### The Debye temperature of crystals that contain chlorine and the closest match to a target

Among 15 crystals that contain chlorine, which one reaches a Debye temperature of 127 K within 8 K? PBEsol calculations in Quantum ESPRESSO test one candidate at a time.

Earlier calculations give the volume per atom of each candidate:

\begin{tabular}{lrr}
\hline
candidate & structure & volume per atom (Å³) \\
\hline
Sr2ClF3 & R3m & 19.57 \\
KClO3 & R3m & 16.27 \\
RbAgCl2 & P4/mmm & 27.05 \\
Sr3NCl3 & Pm-3m & 25.89 \\
Cs3BrCl2 & P-6m2 & 42.32 \\
Li2Ag2BrCl3 & R3m & 19.28 \\
CsSrCl3 & Cmcm & 33.20 \\
Na4I3Cl & Pm-3m & 30.68 \\
AgCl & rock salt & 20.22 \\
K5ICl4 & R-3m & 32.34 \\
Cs4I3Cl & Im-3m & 43.25 \\
Rb4ICl3 & Pm-3m & 39.15 \\
K2PtCl4 & P4/mmm & 28.22 \\
Li6NCl3 & P-3m1 & 13.90 \\
K4H3Cl & Pm-3m & 25.26 \\
\hline
\end{tabular}

Earlier results for crystals that contain chlorine show that those with a larger volume per atom mostly have a lower Debye temperature. This guides the choice among the candidates. Starting with AgCl, the result is 143 K. This is too high, so the next candidate has a larger volume per atom: K4H3Cl, at 25.26 Å³. It gives 292 K. The rule of thumb fails for K4H3Cl, whose result moved away from the target. The volume per atom does not settle the matter alone. Since the value lies above the target, Rb4ICl3 is chosen next for its larger volume per atom of 39.15 Å³. It yields 150 K. The last two results, joined by a straight line, call for a volume per atom near 41.40 Å³. Among those left, Cs3BrCl2 (42.32 Å³) is closest. It gives 120 K. Its result meets the target of 127 K within the tolerance, and the search among the crystals ends.